To find which of 11 crystals of three elements comes within 4 % of a degree of spin polarisation near the Fermi level of 103 %, I ran r2SCAN+rVV10 in the unnamed plane-wave code for one candidate at a time. Structure relaxation was done earlier, with r2SCAN.

The candidates and their known mean atomic masses are as follows.

```
candidate                  mean atomic mass (u)
TiAlAg2 (P4/mmm)                             73
SrRuO3 (I4/mcm)                              47
In2FeF4 (I4/mmm)                             52
SrRuO3 (Imma)                                47
Co3Ni3Ru (R3m)                               65
Ni4PdPt2 (R3m)                              104
Zn2Ni5Cu (I4/mmm)                            61
SrRuO3 (cubic perovskite)                    47
ZrCoF6 (Fm-3m)                               33
Sr2VO4 (I4/mmm)                              41
Sr2MnO3 (Immm)                               46
```

Earlier results for crystals of three elements show that those with a higher mean atomic mass mostly have a lower degree of spin polarisation near the Fermi level. I used this to choose the candidates. Co3Ni3Ru comes first. The calculation gives 55 %. The result is below the target, so I took ZrCoF6, with a lower mean atomic mass of 33 u. It gives 100 %. This is the crystal I was looking for, so the search ends here.